At which share of Ga replaced by Al does the band gap of Ga4SbAs2P (P-42m) reach 0.432 eV, within 0.030 eV? Calculations with PBE in the unnamed code answer this. The choice of setting is limited to 0, 25, 50, 75 and 100 %.

Start at 100 %. The result is 0.648 eV. The first value was too high, and it came from an end setting. Only one direction is open. The next run uses 75 % and gives 0.564 eV. The last two runs give a straight line. It reaches the target at about 36 %. We run at 25 %, the nearest setting, and get 0.253 eV. A linear estimate from the last two runs gives about 54 %. The closest setting we can use is 50 %. The result is 0.425 eV. This meets the target 0.432 eV. No further runs are needed.